At which biaxial strain in the (0001) plane does the maximum zone-centre phonon frequency without LO shift of PtS2 (CdI2 type) come to 342.5 cm⁻¹, within 0.6 cm⁻¹? Calculations with rev-vdW-DF2 in CP2K 2026.2 answer this. You may choose from -3.6, -2.4, -1.2 and 0 %, and no other settings are possible.

The first run, at -3.6 %, gives 345.6 cm⁻¹.

Since the starting setting was an extreme one and its result came out too high, the search can only move in one direction. Trying -1.2 % gives 338.2 cm⁻¹.

Taking a straight line through the last two points, the target falls at about -2.6 %. Running at the nearest setting, -2.4 %, gives 342.3 cm⁻¹.

That is close enough to 342.5 cm⁻¹ to lie within the tolerance, so the search stops after three runs.